At which biaxial strain in the (001) plane does the volume per atom of CO2 (C2) reach 8.85 Å³, to within 0.03 Å³? Calculations with PBEsol in VASP 6.6.1 can answer that. The calculations can only be run at a fixed set of settings: -4.5, -3, -1.5 and 0 %.

To begin with, a calculation at 0 % yields 9.22 Å³.

The result so far is too high, and physics points the way: stretching a crystal usually gives it more volume. Moving accordingly to -1.5 % gives 9.04 Å³.

A linear estimate puts the target at about -3.1 %. With -3 % as the closest available setting, the calculation returns 8.86 Å³.

With that, the target of 8.85 Å³ is met within the tolerance after three runs.